We used VASP 6.6.1 with PBE to work out which biaxial strain in the (0001) plane gave YAlIn2N4 (P3m1) a volume per atom of 15.388 Å³, allowing 0.020 Å³ either way. Only the settings 0, +0.75, +1.5 and +2.25 % are admissible for the calculations.

We started at 0 % and got 15.262 Å³. Since stretching a crystal usually gives it more volume, and our value was too low, we went to +1.5 % next. It came out at 15.519 Å³. Joining the last two results with a straight line pointed to about +0.74 % for the target. The run at +0.75 %, the nearest available setting, gave 15.393 Å³. That was within the tolerance, so we stopped there.

To keep track, we put all of those runs into one table, in the order we ran them.

| strain (%) | volume per atom (Å³) |
|---|---|
| 0 | 15.262 |
| 1.5 | 15.519 |
| 0.75 | 15.393 |